## Ir (fcc): setting the Debye temperature by changing the pressure

The target is a Debye temperature of 463.4 K for Ir (fcc), with a tolerance of 1.0 K. The pressure is varied, and each setting is calculated with PBEsol in VASP 6.6.1. Only the values 0, 4, 8 and 12 GPa can be sampled in the calculations.

We start at 0 GPa. The result is 448.5 K. Run one used the outermost setting, and the value came out too low. The remaining settings are all on one side. The search moved to 8 GPa. This run gave 462.7 K. This value is close enough to the target. The search is complete after two runs.